The question is this. At which thickness of a film with (010) faces does the density of states near the Fermi level of Ta2VCN2 (Amm2) reach 0.60 states/eV per atom, within 0.02 states/eV per atom? Calculations with PBE in GPAW 26.7.0 will answer it. Calculations are available only at the following settings: 4.5, 9, 13.6 and 18.1 Å.

The first run, at 18.1 Å, gives 0.51 states/eV per atom. The value from the first run is too low. That run used the outermost setting, so nothing lies further in that direction. We therefore turn to 13.6 Å, and obtain 0.59 states/eV per atom. This is within the tolerance. No further run is needed.